The aim is to find, among 16 films that contain silicon, one with a work function of 4.253 eV, within 0.050 eV. We calculate the work function for one candidate at a time with PBE in GPAW.

From earlier calculations, the candidates have the following values of mean nearest-neighbour distance:

```
candidate,crystal structure,film,mean nearest-neighbour distance (Å)
Ti2MoSi6(001),C222,6.5 Å,2.5740
TiVCo2Si2(010),P2_1/m,3.6 Å,2.2986
Zr3Pd2Si5(010),–,"10 Å, Pd at the surface",2.5225
SrSi2(001),P4_332,4.9 Å,2.6269
NiPtSiGe(110),P4mm,9.5 Å,2.4229
Ti2Si3Ge(100),C2,8.5 Å,2.5574
PtSi(100),Pnma,8.5 Å,2.4057
YNi2Si2(100),I4/mmm,7.9 Å,2.3955
MoSiGe(100),Cmmm,9.3 Å,2.5749
WSi2(001),I4/mmm,7.9 Å,2.5681
NiSi(100),Pmmn,9.0 Å,2.3192
TaWSi2Ge2(100),C2/m,4.1 Å,2.5681
ZrTiSi2(010),P2_1/m,7.4 Å,2.5120
NbSiAs(100),P4/nmm,7.0 Å,2.5787
NiPtSi(110),half-Heusler,5.9 Å,2.3615
Si2GeC(11-20),R3m,5.2 Å,2.0068
```

Earlier results for films that contain silicon show that those with a larger mean nearest-neighbour distance mostly have a smaller work function. This helps decide which candidate to try next.

1. We start with Si2GeC(11-20), which gives 4.801 eV.
2. Since that is too high, we pick TiVCo2Si2(010), whose mean nearest-neighbour distance is larger at 2.2986 Å. Its result is 4.631 eV.
3. That is too high, so next comes a crystal with a larger mean nearest-neighbour distance: NiPtSiGe(110), at 2.4229 Å. It gives 4.721 eV.
4. NiPtSiGe(110) didn't behave as the rule of thumb suggests, and the result drifted from the target. Other factors besides the mean nearest-neighbour distance matter here, and we keep going. Since that is too high, we pick MoSiGe(100), whose mean nearest-neighbour distance is larger at 2.5749 Å. Its result is 4.249 eV.

So this is the crystal we were looking for.